For InP (rock salt), a lattice parameter a of 5.4235 Å is targeted, with a tolerance of 0.0030 Å. The share of In replaced by Fe is varied, and each setting is calculated with r2SCAN in the unnamed plane-wave code. The available runs cover the settings 0, 6.25, 12.5 and 25 %. No other setting can be run.

The search begins at 0 %, which gives 5.4934 Å. The first run was made at an extreme setting. Its result was too high. This left only the settings on one side as candidates. The next choice was 12.5 %, which gave 5.4398 Å. The result moved toward the target without reaching it. A run further along, at 25 %, gives 5.4238 Å. This result lies within the tolerance, so the search ends here.

All runs are collected in the following table. They appear in the order in which they were carried out.

| share replaced (%) | a (Å) |
|---|---|
| 0 | 5.4934 |
| 12.5 | 5.4398 |
| 25 | 5.4238 |